## Worked example: searching crystals of three elements for a target effective hole mass

Let us find, among 10 crystals of three elements, one whose effective hole mass is 0.59 mₑ within 0.10 mₑ. We calculate the candidates one by one with PBEsol in CP2K. The structures used here were relaxed beforehand with HSE06. Earlier calculations give the band gap for each candidate, as listed here.

\begin{tabular}{lr}
\hline
candidate & band gap (eV) \\
\hline
SrPbO2 (P-3m1) & 0.7 \\
Ba2Sn3O8 (C2/m) & 2.2 \\
Si3Sn3N8 (Imm2) & 1.7 \\
MgZn2P2 (P-3m1) & 0.3 \\
Ge3Sn3N8 (Imm2) & 0.7 \\
Ba3MoO6 (C2/m) & 2.0 \\
KLi7O4 (P-43m) & 4.0 \\
K7LiO4 (P-43m) & 1.9 \\
Mg2V2O7 (C2/m) & 2.7 \\
SrCaO2 (P-3m1) & 3.0 \\
\hline
\end{tabular}

Among crystals of three elements, a larger band gap has mostly gone with a larger effective hole mass in earlier results, which tells us where to look.

First up is KLi7O4, with a result of 3.11 mₑ.

Too high a result points to a smaller band gap, and Si3Sn3N8, at 1.7 eV, is calculated next, yielding 0.74 mₑ.

Since the result exceeds the target, the next candidate has a smaller band gap. This is SrPbO2 (0.7 eV), which gives 0.64 mₑ.

That matches the target of 0.59 mₑ, so the search ends with this crystal.